# On the share of Si replaced by Sn required for a given volume per atom of Si3GeO8 (P2/m)

For Si3GeO8 (P2/m), the share of Si replaced by Sn is sought at which the volume per atom comes to 10.233 Å³, within 0.200 Å³. Each run is a calculation with r2SCAN in the unnamed plane-wave code. The set of settings at which calculations were possible is limited to 0, 33.3, 66.7 and 100 %.

A first run is made at 100 %, giving 11.375 Å³. A value that is too high at an extreme setting leaves only one direction open. Accordingly, 33.3 % was examined next, and it gave 9.173 Å³.

Drawing a straight line through the two most recent results suggests about 65 %. The run is therefore made at 66.7 %, the nearest available setting, and yields 10.260 Å³. The result is therefore within the tolerance, and the search concludes.